The aim is to find, by calculation with PET-MAD-S 1.6 in UPET, the biaxial strain in the (100) plane for which the volume per atom of Ta2O5 (Pmmn) equals 13.979 Å³ within 0.040 Å³. Calculations are available at -2, -1, 0, +1 and +2 % and at no other settings.

At 0 %, the starting point, the result is 13.803 Å³. The value so far is too low. Since stretching a crystal usually gives it more volume, the next setting is +2 %, which gives 14.153 Å³. The linear estimate from the last two runs is about +1.0 %, and the nearest available setting, +1 %, yields 13.975 Å³. With this result inside the tolerance, the search stops here, having taken three runs.